### Looking through films that contain strontium for a given electron affinity

I am looking for a crystal among 11 films that contain strontium whose electron affinity is 2.038 eV, within 0.100 eV. Each candidate is calculated in turn with PBE in VASP. These calculations start from structures relaxed earlier with PBEsol. Earlier calculations provide the band gap for all candidates, listed here.

| candidate | crystal structure | film | band gap (eV) |
|---|---|---|---|
| SrF2(110) | fluorite | 14.3 Å | 5.5 |
| Sr2ZrTiO6(100) | I4/m | 11.2 Å | 3.0 |
| Sr2TiO4(001) | I4/mmm | 18.8 Å | 2.0 |
| SrMgS2(001) | – | 10 Å, Sr at the surface | 2.0 |
| SrZnTe2(110) | – | 9 Å, Zn at the surface | 0.2 |
| SrMg2Bi2(11-20) | P-3m1 | 9.6 Å | 0.7 |
| SrSnS3(010) | Pnma | 7.7 Å | 1.1 |
| Sr2Si(010) | Pnma | 10.2 Å | 0.2 |
| BaSrF4(110) | – | 8 Å, Ba at the surface | 5.3 |
| SrTe(110) | rock salt | 11.7 Å | 1.4 |
| Sr2PH(11-20) | P3m1 | 6.6 Å | 1.1 |

For films that contain strontium, those whose band gap is larger have mostly had an electron affinity that is smaller, according to earlier results. That guides which candidate comes next.

Starting with SrTe(110), the electron affinity is 2.617 eV. Since the value is too high, a larger band gap is needed. Sr2TiO4(001) has 2.0 eV and gives 1.994 eV. That matches the target of 2.038 eV, and the search stops after two runs.